To find a crystal among 11 crystals that contain chromium whose volume per atom is 9.48 Å³, within 0.20 Å³, we run PBEsol calculations in Quantum ESPRESSO 7.5 for one candidate at a time. For each candidate, the mean atomic mass is known in advance, as listed here.

\begin{tabular}{lr}
\hline
candidate & mean atomic mass (u) \\
\hline
CrAgF3 (I4/mcm) & 43.4 \\
BaCrSb2 (I4/mmm) & 108.2 \\
Cr2C (P-3m1) & 38.7 \\
Nb2CrFe (P4/mmm) & 73.4 \\
TiV3Cr8 (P-4m2) & 51.4 \\
VMn4Cr2W (R-3m) & 69.8 \\
NbCrN2 (R-3m) & 43.2 \\
HfCrWN3 (P3m1) & 76.1 \\
Cr3O (P-31c) & 43.0 \\
MnCrNi2As2 (P-62m) & 62.4 \\
ZrCr2CN2 (I4mm) & 39.2 \\
\hline
\end{tabular}

Earlier results help here. Among crystals that contain chromium, those whose mean atomic mass is higher mostly have a volume per atom that is larger, and this guides the choice. We begin with TiV3Cr8, which gives 12.34 Å³. This is too high, so we turn to a crystal with a lower mean atomic mass: ZrCr2CN2, with 39.2 u. It gives 9.85 Å³. Since the result is too high, we move to Cr2C, whose mean atomic mass of 38.7 u is lower. Its result is 9.52 Å³. This is the crystal we wanted, and the search ended after three runs.